To find an effective electron mass of 0.439 mₑ, within 0.010 mₑ, among 11 crystals that contain aluminium, I ran PBEsol calculations in VASP for one candidate after another.

From earlier calculations, the minimum direct gap is already available for all candidates:

| candidate | minimum direct gap (eV) |
|---|---|
| Al3InAs4 (P-43m) | 1.3 |
| Y3Al4N7 (C2/m) | 1.8 |
| Ga3AlAs4 (P-43m) | 0.7 |
| Al4GaBN6 (Cm) | 3.8 |
| AlGa2InP4 (Amm2) | 1.3 |
| MgAl2S4 (spinel) | 2.5 |
| AlIn2As3 (Cm) | 0.3 |
| Al2SnO5 (Pnma) | 2.6 |
| Li2AlGaO4 (Pc) | 4.0 |
| AlGa4BN6 (Cm) | 2.5 |
| Y3AlInN5 (R3m) | 1.4 |

The choice of the next candidate is guided by earlier results for crystals that contain aluminium, in which a larger minimum direct gap mostly coincided with a larger effective electron mass.

Starting with AlGa4BN6, the result is 0.260 mₑ.

The value is too low. Moving to a larger minimum direct gap, the next candidate was Li2AlGaO4, with 4.0 eV, and it gave 0.442 mₑ.

This crystal is therefore the one that was sought.